# Mo2TeSe2S (P3m1): biaxial strain in the (0001) plane required for a given minimum direct gap

Objective: a minimum direct gap of 0.677 eV ± 0.008 eV for Mo2TeSe2S (P3m1), reached by adjusting the biaxial strain in the (0001) plane. Method: WC, run in PySCF 2.15.1. The crystal structures were relaxed with rev-vdW-DF2 beforehand. Only 0, +0.5, +1 and +1.5 % are available as settings for the runs.

Starting at 0 %, the result is 0.736 eV. With +1 %, the next run gives 0.627 eV. This follows from the first run, which used the outermost setting and returned a value that was too high, so only one side of the range was left to search. Fitting a straight line to the last two results puts the target near +0.54 %. A run at +0.5 %, the nearest available setting, yields 0.680 eV. That meets the target of 0.677 eV within the set tolerance, so no further runs are needed.